Among 15 crystals of space group P4/mmm, a crystal with a maximum zone-centre phonon frequency without LO shift of 652 cm⁻¹, within 20 cm⁻¹, is sought. The candidates are calculated individually with LDA in SIESTA 5.4.2.

Values of the mean nearest-neighbour distance, known from earlier calculations, are listed for all candidates below.

| candidate | mean nearest-neighbour distance (Å) |
|---|---|
| LiInO | 2.13 |
| NiCu2Ag | 2.56 |
| Mn2GaNiN | 2.00 |
| Al2NiRu | 2.51 |
| NiPt2Sn | 2.75 |
| Li3Sb | 2.90 |
| LiZn | 2.55 |
| AgAu | 2.83 |
| InP2BrO4 | 2.13 |
| ZnGa | 2.55 |
| Co2NiSn | 2.57 |
| Al2NiCu | 2.47 |
| Fe2CoPd | 2.53 |
| WGeO4 | 2.08 |
| Al2CoRu | 2.48 |

In earlier results for crystals of space group P4/mmm, the mean nearest-neighbour distance and the maximum zone-centre phonon frequency without LO shift mostly move in opposite directions, so that a larger mean nearest-neighbour distance tends to accompany a lower maximum zone-centre phonon frequency without LO shift. This informs the choice of candidate.

Fe2CoPd is calculated first. Its maximum zone-centre phonon frequency without LO shift is 288 cm⁻¹.

The result is too low, so a crystal with a smaller mean nearest-neighbour distance is taken next: Mn2GaNiN, with a mean nearest-neighbour distance of 2.00 Å. It gives 698 cm⁻¹.

From the last two results, a straight line indicates a mean nearest-neighbour distance of roughly 2.06 Å. WGeO4, whose mean nearest-neighbour distance of 2.08 Å is nearest among those left, gives 650 cm⁻¹.

This crystal therefore meets the requirement, and the search concludes after three runs.